Goal: find the pressure that gives AlCu2Au (Heusler) a Fermi velocity of 12.60 ×10⁵ m/s, to within 0.01 ×10⁵ m/s. Method: PBEsol in the unnamed plane-wave code. The available settings are 0, 2.5, 5 and 7.5 GPa. No other values can be run.

At 0 GPa, the first run gives 12.43 ×10⁵ m/s. As the first run was made at an end of the range and fell short, there is just one direction left to explore. Trying 2.5 GPa gives 12.49 ×10⁵ m/s. The linear estimate from the last two runs is about 7.1 GPa. We take 7.5 GPa, the closest available setting. The result is 12.60 ×10⁵ m/s. Close enough. The search stops after three runs.